At which strain along [001] under uniaxial stress does the mean nearest-neighbour distance of SnO2 (rutile) come to 2.075 Å? The answer is found by calculations with PET-OMat-S in UPET 0.3.1. A deviation of up to 0.001 Å is accepted. Only the settings -3, -2, -1 and 0 % are available for runs.

At -1 %, the first run gives 2.083 Å. The value so far is too high. Since stretching a crystal usually moves its atoms apart, the next setting is taken from the side this points to. That setting is -3 %. It gives 2.067 Å.

Fitting a straight line to the last two runs gives an estimate of -2.0 %. The run is made at -2 %, the nearest available setting. The result is 2.075 Å. The target of 2.075 Å is met at -2 %, with 2.075 Å.